Matching a wanted bulk modulus with one of the crystals that contain vanadium

The task: among 10 crystals that contain vanadium, find one with a bulk modulus of 59 GPa, within 1 GPa. Each candidate takes a PBE+D3(BJ) calculation in the unnamed code, run one after another.

Each candidate's formation energy is known from earlier calculations and is shown below.

\begin{tabular}{lrr}
\hline
candidate & structure & formation energy (eV/atom) \\
\hline
V2O5 & P-1 & -2.225 \\
V2Se3S & P-3m1 & -0.769 \\
V2O5 & Pmmn & -2.246 \\
VSnS4 & P-3m1 & -0.665 \\
ScVCl8 & P2 & -1.511 \\
V2Mo2O11 & R-3m & -1.995 \\
VPtS4 & P2/m & -0.614 \\
VSeS & P3m1 & -0.840 \\
VS2 & CdI2 type & -0.998 \\
VSnSe4 & P-3m1 & -0.439 \\
\hline
\end{tabular}

Earlier results for crystals that contain vanadium show that those with a higher formation energy mostly have a lower bulk modulus. We use this to guide the choice.

1. Candidate one is V2Se3S, and its bulk modulus is 49 GPa.
2. The result is below the target, so we move to a lower formation energy. The crystal ScVCl8, at −1.511 eV/atom, gives 14 GPa.
3. This is a step in the wrong direction: ScVCl8 breaks the rule of thumb. More than formation energy matters here, and we keep looking. Since the value is too low, the next candidate has a lower formation energy: V2O5 (Pmmn) with −2.246 eV/atom, giving 63 GPa.
4. The last two results give a linear estimate of about −2.186 eV/atom for the formation energy. Of the remaining crystals, V2O5 (P-1), at −2.225 eV/atom, is nearest, and it gives 59 GPa.

This crystal meets the target within the tolerance, and the search ends after four runs.